### Finding the pressure that gives Sn (diamond) a chosen volume per atom

For Sn (diamond), a volume per atom of 33.6 Å³ is targeted, with a tolerance of 0.2 Å³. The pressure is varied, and each setting is calculated with PBEsol in Quantum ESPRESSO 7.5. Each calculation must use one of the settings 0, 2, 4 and 6 GPa. Settings outside this list are not available.

A first calculation is made at 0 GPa. It yields 35.0 Å³. The value obtained so far was too high. It is known that pressure lowers the volume per atom. The next run therefore used 2 GPa, on the side this points to. It gave 33.5 Å³. This result lies within the tolerance, so the search ends here. An interpolation between the runs places the exact value of 33.6 Å³ at about 1.87 GPa.